Which of these 15 crystals of space group Pm that contain phosphorus has a formation energy of -0.347 eV/atom, to within 0.020 eV/atom? To find out, we calculate the formation energy for one candidate at a time, using PBEsol in VASP 6.6.1. Here are the candidates together with their mean nearest-neighbour distances, taken from earlier calculations.

```
candidate	mean nearest-neighbour distance (Å)
In3SbP2	2.5854
Ga3SbAsP	2.4244
Al4GaIn5P10	2.4094
Ta2NbPC2	2.1887
MnFe3Co4P4	2.1749
Ga2AsP	2.3830
AlGa3PN3	1.9764
AlGa3P2N2	2.0527
B8PN7	1.5807
B6Sb2AsP3	2.0131
Al2In4SbP5	2.4678
Al6Sb2As3P	2.4733
In4SbAsP2	2.5930
Ga3InSb3P	2.5371
Ga3InAs2P2	2.4123
```

Among crystals of space group Pm that contain phosphorus, a larger mean nearest-neighbour distance mostly goes together with a higher formation energy, as earlier results show. This gives us a useful hint for choosing the next candidate.

The first candidate is Ga3InSb3P. Its formation energy comes out as -0.104 eV/atom. To bring the value down, a crystal with a smaller mean nearest-neighbour distance is needed. MnFe3Co4P4, with a mean nearest-neighbour distance of 2.1749 Å, gives -0.673 eV/atom. A linear estimate from the last two results suggests a mean nearest-neighbour distance of about 2.3824 Å. Among the crystals still left, Ga2AsP is nearest, at 2.3830 Å. Its result is -0.351 eV/atom. This lies close enough to -0.347 eV/atom, so the search ends with this crystal after three runs.